Which of these 12 gallium-doped crystals reaches a substitution energy of 1.31 eV within 0.06 eV? Running them in turn with r2SCAN in the unnamed code. The table lists the change in volume per atom for each candidate. These values come from earlier calculations.

```
candidate   crystal structure                      defect  change in volume (%)
HfSi2                    Cmcm  Ga-doped, cell of 30 atoms                   0.4
TiAlCu2               Heusler  Ga-doped, cell of 32 atoms                  -0.1
Nb3Sn                   Pm-3n  Ga-doped, cell of 32 atoms                  -0.9
Cs2PdC2                 P-3m1  Ga-doped, cell of 30 atoms                   4.3
ZnAg2I4                Pmn2_1  Ga-doped, cell of 28 atoms                   0.9
BeCdSn2P4                 I-4  Ga-doped, cell of 32 atoms                  -1.7
NiSi                     Pnma  Ga-doped, cell of 32 atoms                   0.7
LaPt3Si                  P4mm  Ga-doped, cell of 30 atoms                   0.6
Mg2InAgTe4              I-42m  Ga-doped, cell of 32 atoms                  -1.3
Ti2AlN               P6_3/mmc  Ga-doped, cell of 32 atoms                  -0.2
Al8SbAs7                   C2  Ga-doped, cell of 32 atoms                  -0.1
TiTaSi4                  F222  Ga-doped, cell of 36 atoms                   0.5
```

Among gallium-doped crystals, earlier results link a larger change in volume per atom to a higher substitution energy in most cases. The choice follows this. Began with Ga-doped Ti2AlN, which gives -0.10 eV. Under target, so larger change in volume per atom next. Candidate Ga-doped ZnAg2I4, change in volume per atom 0.9 %. Result: 1.30 eV. That matches the target of 1.31 eV. This is the crystal we looked for.